The pressure at which Sc3Al2InN6 (P3m1) attains a lattice parameter a of 3.0680 Å, within 0.0020 Å, is sought through calculations with PBEsol in the unnamed plane-wave code. The computed data cover only the settings 0, 2, 4, 6 and 8 GPa.

The first run, at 8 GPa, gives 3.0564 Å. The value so far is too low. Since pressure usually shortens the lattice parameters, the next run uses 6 GPa, which gives 3.0647 Å.

Going further in the same direction, the run at 2 GPa gives 3.0824 Å. The target lies between the results at 2 GPa and 6 GPa, so 4 GPa is tried next, giving 3.0734 Å. Neither 4 GPa nor 6 GPa, adjacent among the available settings, gives a result within the tolerance of the target value, although the target of 3.0680 Å lies between them. The best available is 6 GPa, at 3.0647 Å. The straight line joining the two results meets the target at about 5.2 GPa.